Determination of the biaxial strain in the (11-20) plane at which YGaN2 (P3m1) attains a given minimum direct gap

The question to be answered is at which biaxial strain in the (11-20) plane the minimum direct gap of YGaN2 (P3m1) reaches 0.960 eV, within 0.008 eV. It is answered by calculations with PBEsol in Quantum ESPRESSO. The settings at which a calculation may be performed are restricted to -2.25, -1.5, -0.75 and 0 %.

A first run is made at 0 %, and a value of 1.128 eV is obtained.

The first run is made at an extreme setting and yields a value that is too high. The remaining settings all lie on one side of it, so -0.75 % is chosen next. The result is 1.080 eV.

From a linear estimate based on the last two results, the target should be reached near -2.63 %. The run is therefore made at -2.25 %, the closest setting available, and 0.960 eV is obtained.

This value is accepted, as it lies within the tolerance of the target.